Adjusting strain along [0001] under uniaxial stress to reach a set uniaxial stress for TiSiC2 (P3m1)

The aim is to find the strain along [0001] under uniaxial stress at which the uniaxial stress of TiSiC2 (P3m1) comes to −1.1 GPa, within 0.1 GPa, using PBEsol calculations in Quantum ESPRESSO 7.5. Calculations can be carried out only at the following settings: -1, -0.5, +0.5 and +1 %.

At +1 %, the first run gives 1.2 GPa. It is known that more stretching needs more tensile stress. With the current value too high, the search moves to +0.5 %, and the run returns 0.6 GPa. Using a straight line through the last two runs, the estimate is about −0.92 %. The nearest setting, −1 %, yields −1.0 GPa. This meets the target of −1.1 GPa within the tolerance, and no further runs are needed after three runs.